### Density of crystals of three elements: search for a target value

To identify a crystal with a density of 9.16 g/cm³ (tolerance 0.20 g/cm³) among 10 crystals of three elements, candidates were calculated sequentially with PBE in VASP.

Candidates and their known mean atomic masses:

| candidate | mean atomic mass (u) |
|---|---|
| Li3SbO4 (P-43m) | 25.8 |
| Al4As3P (P-43m) | 45.5 |
| TaRe2Mo (P2/m) | 162.3 |
| Nb6AlPt (Pm-3) | 97.4 |
| La3AlO6 (R-3) | 54.0 |
| In4SbP3 (P-43m) | 84.2 |
| CdCu3S4 (P3m1) | 53.9 |
| Mn3Fe3Sn2 (P-6m2) | 71.2 |
| Co3InN (Pm-3m) | 61.1 |
| NaScF4 (R-3m) | 24.0 |

For crystals of three elements, earlier results indicate that a higher mean atomic mass mostly goes with a higher density. The next candidate is chosen on this basis.

The first candidate is Al4As3P. Its density comes out as 3.31 g/cm³.

Since the value is below the target, Nb6AlPt is chosen next for its higher mean atomic mass of 97.4 u. It yields 9.28 g/cm³.

This meets the target of 9.16 g/cm³, so the search ends with this crystal after two runs.